Task: find which of 9 crystals of space group Immm has a volume per atom of 13.9 Å³, within 0.2 Å³. Volume per atom is calculated one candidate at a time with PBE+U in VASP.

Each candidate's mean atomic mass is known in advance:

\begin{tabular}{lr}
\hline
candidate & mean atomic mass (u) \\
\hline
SrCaCr4O8 & 33.1 \\
Sr3Fe2O5 & 45.5 \\
GdZn6Cu2Ir4 & 111.2 \\
GdErIr2Ge4 & 124.9 \\
SrCa2Fe2O5 & 35.9 \\
Eu3RhB4 & 75.3 \\
Ba2Co2CuO5 & 53.6 \\
Eu2Mn3O5 & 54.9 \\
EuFe10Os2 & 83.9 \\
\hline
\end{tabular}

Among crystals of space group Immm, a higher mean atomic mass has mostly gone with a larger volume per atom in earlier results. The search uses this to choose candidates.

1. First run: SrCaCr4O8, giving 13.5 Å³.
2. The result is below target. Next is SrCa2Fe2O5, with a higher mean atomic mass of 35.9 u, giving 13.8 Å³.

The target is met within the tolerance, and this crystal ends the search.